Among 15 crystals that contain oxygen, I look for one whose effective electron mass is 1.07 mₑ within 0.06 mₑ. Each candidate gets its own PBE calculation in the unnamed code.

Earlier calculations provide the band gap for all candidates, as follows.

| candidate | structure | band gap (eV) |
|---|---|---|
| NbVZnCdO7 | P1 | 2.864 |
| KZr2BiO6 | C2/m | 3.018 |
| VInO4 | Cmmm | 0.609 |
| Be3CdO4 | I-42m | 2.999 |
| LiTaO3 | R3c | 3.802 |
| MgBe3O4 | P3m1 | 4.685 |
| HfAl2PbO6 | P4/mmm | 2.236 |
| ScAlO3 | R-3c | 3.958 |
| CaZn3O4 | Pm | 1.313 |
| Mg3ZnSn2O8 | R-3m | 1.242 |
| ZrHfGe2O8 | I-4 | 3.916 |
| MgZnAl3InO8 | Cm | 2.585 |
| NaInSnO4 | Pmc2_1 | 1.521 |
| ScInCu2O4 | P-3m1 | 0.630 |
| BaLiLaTeO6 | F-43m | 3.054 |

Earlier results for crystals that contain oxygen show that those with a larger band gap mostly have a larger effective electron mass. I use this to choose the next candidate.

For NaInSnO4, the first candidate, the effective electron mass comes out as 0.23 mₑ. The result is below the target. Next is BaLiLaTeO6, with a larger band gap of 3.054 eV, which gives 1.02 mₑ. The result lies within the tolerance, so this crystal is the one sought.